At which pressure does the density of CaZrI2O2 (P4mm) come to 5.341 g/cm³, give or take 0.010 g/cm³? We answer this with PBE+D3(BJ) runs in GPAW. The available settings are limited to 0, 0.5, 1 and 2 GPa, and the answer must be sought among these.

We started at 0 GPa and got 5.263 g/cm³. With the value too low and knowing that pressure raises the density, we step over to 0.5 GPa. That run gives 5.343 g/cm³. Close enough to 5.341 g/cm³, so we're done. Interpolated between runs, exactly 5.341 g/cm³ would come at roughly 0.488 GPa.